Using UPET at the PET-MAD-S 1.6 level, we looked for a crystal among 12 crystals that contain copper whose elastic constant C12 is 50 GPa, within 4 GPa, one calculation at a time.

From earlier calculations, the candidates have the following formation energies:

```
candidate,formation energy (eV/atom)
MgCu2PbTe4 (I-4),-0.3698
LuMgCuAs2 (P3m1),-0.9227
Cu2HgSiS4 (I-42m),-0.5174
CuBiBr4 (R-3m),-0.5249
YNbCu2Si4 (P4mm),-0.4224
LiCu3Si2 (P-3m1),0.1733
CuGeAsSe (R3m),-0.1922
LaCuNCl (R3m),-1.2993
RbCu4Te3 (P4/mmm),-0.3137
TiAl2Cu (P-6m2),-0.2041
CuSbN2 (I-42d),0.4959
LiCuHBr (R3m),-0.5423
```

For crystals that contain copper, earlier results show that a higher formation energy mostly goes with a higher elastic constant C12. The choice of candidate follows this.

Starting with CuBiBr4, we obtain 25 GPa.

That is too low, so next is a crystal with a higher formation energy: CuGeAsSe, at -0.1922 eV/atom. It gives 48 GPa.

This is the crystal sought, so the search ends here.